I wanted to know at which biaxial strain in its plane the minimum direct gap of AuBr (single layer) reaches 2.112 eV, within 0.007 eV. I answered this with calculations using PBE in VASP. I can only run the calculation at the following settings: -1, 0, +1 and +2 %.

The first run, at 0 %, gives 2.159 eV. This is above the target. To learn which way to go, I made a second run at +2 % and obtained 2.253 eV.

A straight line through the two latest runs points to about -1.0 %. The nearest available setting is -1 %, where I obtained 2.110 eV. The result meets the target of 2.112 eV within the tolerance, so the search ends after three runs.